Finding the strain along the line at right angles to a shortest lattice vector under uniaxial stress that gives MoSeS (single layer) a chosen minimum direct gap

For MoSeS (single layer), we search for the strain along the line at right angles to a shortest lattice vector under uniaxial stress at which the minimum direct gap equals 2.186 eV within 0.007 eV. All runs use HSE06@PBE in GPAW 26.7.0. The calculations start from structures already relaxed with LDA. Runs are possible at -0.8, 0, +0.8 and +1.6 %, and at no other setting.

At 0 %, the first calculation yields 2.272 eV. That is too high, and one run does not show which way to go, so we try -0.8 %. It gives 2.315 eV. The linear estimate from the last two runs points to about +1.60 %. We run at +1.6 %, the closest available setting, and obtain 2.181 eV. We accept this result, since it falls within the tolerance around the target 2.186 eV. The search ends after three runs.